Target: band gap = 1.142 eV ± 0.080 eV. Candidates: 11 crystals that contain tellurium. Method: r2SCAN in VASP 6.6.1, one candidate per run. Structures: relaxed with PBEsol prior to these calculations. The mean atomic mass of each candidate, known beforehand, is given in the table.

```
candidate          mean atomic mass (u)
Mg3CdTe3Se (Pmm2)                    81
KAlTe2 (I4/mcm)                      80
InTe (I4/mcm)                       121
Cd4TeS3 (P-43m)                      84
Y8Te3SO8 (P4/mmm)                    63
Cd2SnTeSe2 (P3m1)                   105
Au2Ge2Te5 (P3m1)                    131
Cd6TeSeS4 (P3m1)                     84
TiMoTe4 (P4/mmm)                    109
Zn3CdTe2S2 (Cmm2)                    78
CdPb3Te3Se (Amm2)                   149
```

The choice is guided by earlier results for crystals that contain tellurium, in which a higher mean atomic mass was mostly accompanied by a smaller band gap. Au2Ge2Te5 is calculated first. Its band gap is 0.000 eV. The result falls short of the target. The next candidate has a lower mean atomic mass: Cd2SnTeSe2 (105 u), giving 0.000 eV. Since the value lies below the target, Y8Te3SO8 is chosen for its lower mean atomic mass of 63 u. It yields 1.455 eV. From a straight line through the two latest results, the mean atomic mass sought is about 72 u, so Zn3CdTe2S2, whose mean atomic mass of 78 u is nearest among those remaining, is calculated next. It gives 1.213 eV. With this result the crystal matches the target of 1.142 eV within the tolerance, and the search stops.